The task was to find the strain along [010] under uniaxial stress at which the transverse strain of CsCu2Br3 (Cmcm) reached -0.248 %, within 0.020 %. This was determined with PET-OMAD-S calculations in UPET 0.3.1. The calculations could be set up at -1, -0.5, +0.5 and +1 % and at no other settings.

The starting point was +0.5 %. The result was -0.117 %. Because a crystal that is stretched in one direction usually shrinks across it, and because the value so far was too high, the search continued with +1 %. This run gave -0.239 %. At +1 %, the value of -0.239 % was within tolerance, and the search ended after two runs.